Selection among crystals that contain strontium of a crystal with a prescribed formation energy

The following question is considered: which of 10 crystals that contain strontium has a formation energy of -0.548 eV/atom, within 0.100 eV/atom? The formation energy is obtained with SevenNet-l3i5 in SevenNet, one candidate after another.

From earlier calculations, the mean nearest-neighbour distance is known for each of the candidates. The table below gives these values.

```
candidate   structure  mean nearest-neighbour distance (Å)
SrLiSn       P6_3/mmc                                 3.11
Sr3LiRuO6        R-3c                                 2.16
SrTiBi2O6         R32                                 2.08
Sr2HfSnN4        C2/m                                 2.35
SrHfI2          P-3m1                                 3.14
BaSrZrTiO6      F-43m                                 2.18
SrZrO3           Pnma                                 2.21
SrHfO3           Pnma                                 2.18
SrBi2O6         P-31m                                 2.20
Sr2NbAlO6      P4/mmm                                 2.10
```

The choice is guided by a trend seen in earlier results for crystals that contain strontium: among them, a larger mean nearest-neighbour distance mostly goes with a higher formation energy.

1. The first candidate is Sr3LiRuO6, for which a formation energy of -2.201 eV/atom is obtained.
2. To raise the result, a crystal with a larger mean nearest-neighbour distance is required, and SrLiSn, with 3.11 Å, is selected. It gives -0.546 eV/atom.

The result lies within the tolerance of the target, so this is the crystal that was looked for, and the search is concluded after two runs.